The target was a volume per atom of 23.56 Å³ for Ga8SbP7 (Cm), within 0.02 Å³, reached by varying the strain along [010] under uniaxial stress. The calculations used GFN1-xTB in tblite 0.8.0. Runs were possible only at 0, +1.5, +3 and +4.5 %.

A first calculation at 0 % returned 23.22 Å³.

The value so far was too low. Since stretching a crystal usually gives it more volume, the next run used +1.5 %, which gave 23.38 Å³.

From a straight line through the last two points, the target lay at about +3.2 %. A run at the nearest available setting, +3 %, returned 23.55 Å³.

The tolerance was met at this point, and the search for 23.56 Å³ was complete.